**Finding the pressure that gives Ba2CaTeO6 (Fm-3m) a set volume per atom**

PBEsol calculations in VASP are used to find the pressure at which Ba2CaTeO6 (Fm-3m) has a volume per atom of 14.48 Å³, to within 0.06 Å³. Only the settings 0, 3, 6 and 12 GPa are open for runs.

Initial setting 0 GPa gives 14.80 Å³. Current value: too high. It is known that pressure lowers the volume per atom. This points to 6 GPa as the next setting, and it gives 14.13 Å³.

A straight line through the last two runs reaches the target at about 2.9 GPa. Nearest available setting: 3 GPa, giving 14.44 Å³. This is within the tolerance, so the search ends.